## Target effective electron mass among crystals that contain nitrogen

An effective electron mass of 0.44 mₑ, within 0.03 mₑ, is looked for among 15 crystals that contain nitrogen. Candidates are calculated singly with PBE in CP2K. Prior to these calculations, the structures were relaxed with r2SCAN. For reference, minimum direct gap is listed below for all candidates, taken from calculations made earlier.

| candidate | structure | minimum direct gap (eV) |
|---|---|---|
| SrSi6N8 | Imm2 | 3.7 |
| Sc3InN4 | Pmm2 | 1.5 |
| Sc2Al2InN5 | Immm | 1.6 |
| ZnCd2WN4 | Pc | 1.6 |
| AlNO4 | P3_121 | 5.8 |
| Sn3N4 | I-43d | 0.4 |
| YScAlN3 | Pm | 0.6 |
| LiTaN2 | R-3m | 2.0 |
| ScInN2 | Pmmn | 1.9 |
| GaInBN3 | P3m1 | 1.0 |
| TaAgN2 | R-3m | 1.3 |
| Zn2SiGeN4 | P2_1 | 2.8 |
| YScInN3 | Pm | 1.3 |
| YScAlN3 | Amm2 | 0.4 |
| RbTiCuN2 | P-4m2 | 1.2 |

Among crystals that contain nitrogen, a larger minimum direct gap has mostly been found together with a larger effective electron mass in earlier results. The choice of the next candidate was guided by this.

ZnCd2WN4 is calculated first, and its effective electron mass comes out as 0.76 mₑ. With the result above the target, Sn3N4 is calculated next, as its minimum direct gap of 0.4 eV is smaller. This yields 0.12 mₑ. Fitting a straight line to the last two results gives a minimum direct gap of about 1.0 eV. So GaInBN3 is next, at 1.0 eV. Its result is 0.17 mₑ. Since the value is too low, a larger minimum direct gap is looked for. Sc3InN4 (1.5 eV) is chosen and gives 0.79 mₑ. The linear estimate from the last two results is a minimum direct gap of about 1.2 eV. The remaining candidate nearest to that is RbTiCuN2, at 1.2 eV, and it gave 0.42 mₑ. The search is complete at this point. The crystal sought is this one, found after five runs.